A target density among crystals that contain phosphorus

Here are 11 crystals that contain phosphorus. We want one whose density comes to 3.533 g/cm³, within 0.100 g/cm³. Candidates are calculated one after another with PBE in VASP.

Before any calculation, the mean atomic mass of every candidate is at hand:

| candidate | structure | mean atomic mass (u) |
|---|---|---|
| AlGa4SbP4 | Cm | 55 |
| GaIn3P4 | Cm | 67 |
| InP | NiAs type | 73 |
| Al4GaP5 | R3m | 33 |
| Ta2PN2Cl | Pc | 76 |
| Mg3P2 | P-3m1 | 27 |
| In2B3P2N3 | Cm | 37 |
| AlBP2 | P3m1 | 25 |
| Ga3AsP2 | C222 | 58 |
| Cu3BiP2Cl2 | Fmm2 | 67 |
| Al3Ga3P5N | Pmm2 | 38 |

In earlier results for crystals that contain phosphorus, those with a higher mean atomic mass mostly had a higher density. This rule shapes which candidate comes next.

We start with Ga3AsP2. The calculation gives 4.402 g/cm³. That is too high, so the next candidate should have a lower mean atomic mass. The choice is AlGa4SbP4, whose mean atomic mass is 55 u. It gives 4.085 g/cm³. This is above the target. A candidate with a lower mean atomic mass should help, and Al3Ga3P5N has one, at 38 u. Its result is 3.317 g/cm³. Here the search comes to an end. The results and the guiding rule suggest that the mean atomic mass of the wanted crystal lies between 38 u and 55 u. Every untried candidate lies outside that range. The best result, 3.317 g/cm³, belonged to Al3Ga3P5N. That closes the search after three runs.